Matching a wanted effective electron mass within a set of crystals that contain selenium

Among 12 crystals that contain selenium, a crystal with an effective electron mass of 0.76 mₑ, within 0.03 mₑ, is sought. The candidates are calculated individually with PBE+rVV10L in VASP. All calculations start from geometries previously relaxed with PBE+D3(BJ). The table below lists the band gap of each candidate, taken from previous calculations.

<table>
<tr><th>candidate</th><th>band gap (eV)</th></tr>
<tr><td>AlGaIn2Se2S2 (Pm)</td><td>1.0</td></tr>
<tr><td>Al3GaIn4Se4S4 (Pm)</td><td>1.0</td></tr>
<tr><td>As2Se3 (C2/m)</td><td>0.5</td></tr>
<tr><td>Ga3InSe4 (P3m1)</td><td>0.5</td></tr>
<tr><td>Sc3SbTe3Se3 (Pm)</td><td>0.7</td></tr>
<tr><td>TeSe5 (C2)</td><td>0.3</td></tr>
<tr><td>AlGa3In4Se4S4 (Pm)</td><td>0.7</td></tr>
<tr><td>Se5O (C2)</td><td>0.6</td></tr>
<tr><td>AlPSe2S2 (P-4)</td><td>1.6</td></tr>
<tr><td>Se5S (C2)</td><td>0.7</td></tr>
<tr><td>MoSe2 (P6_3/mmc)</td><td>0.7</td></tr>
<tr><td>GaIn3Se3S (P3m1)</td><td>0.4</td></tr>
</table>

In earlier results for crystals that contain selenium, the band gap and the effective electron mass mostly rise together, so that a larger band gap tends to accompany a larger effective electron mass. This informs the choice of candidate.

As2Se3 is calculated first. Its effective electron mass is 0.21 mₑ.

Being too low, the last result points to a larger band gap. Al3GaIn4Se4S4, with 1.0 eV, is calculated next and gives 0.17 mₑ.

The value for Al3GaIn4Se4S4 runs counter to the rule of thumb, moving away from the target. Band gap is therefore not the sole guide, and further candidates are considered. Since the value falls short of the target, the next candidate has a larger band gap. This is AlPSe2S2 (1.6 eV), which yields 0.75 mₑ.

This crystal therefore meets the requirement, and the search concludes after three runs.